Let's find which biaxial strain in the (001) plane brings the band gap of AlGa3AsP3 (Cm) to 1.43 eV, within 0.03 eV. The calculations use r2SCAN in GPAW. Before these calculations, the crystal structures had already been relaxed with PBE. We can only run the calculation at a fixed set of settings, namely 0, +1, +2 and +3 %.

The first run, at +1 %, gives 1.68 eV. That's too high, but one run doesn't tell us which way to go, so we try 0 % next. It gives 1.76 eV.

That step went the wrong way, so we go to the other side, to +3 %. It gives 1.35 eV. If we draw a straight line through the last two runs, it reaches the target at about +2.4 %. The nearest setting we can use is +2 %, and that gives 1.52 eV. The search stops with no setting found. The two neighbours +2 % and +3 % bracket the target, 1.43 eV, but both results are outside the tolerance. We report +3 % as the closest, at 1.35 eV, and note that a straight line between the two results reaches the target at about +2.5 %.